**Tuning the electron affinity of Zn4SeS3 (P3m1) by thickness of a film with (11-20) faces**

The aim is to find the thickness of a film with (11-20) faces at which Zn4SeS3 (P3m1) has an electron affinity of 3.198 eV, within 0.020 eV. Method: PBEsol in GPAW 26.7.0. The search is limited to 3.8, 5.7, 7.7 and 9.6 Å, as runs at other settings are not possible.

The search starts at 7.7 Å, with a result of 3.596 eV. The result is too high, and a single run cannot tell which way to move. At 9.6 Å it is 3.657 eV. The last step moved away from the target, so the search turns to 3.8 Å on the other side. It gives 3.196 eV. This is within the tolerance of the target, so the search ends.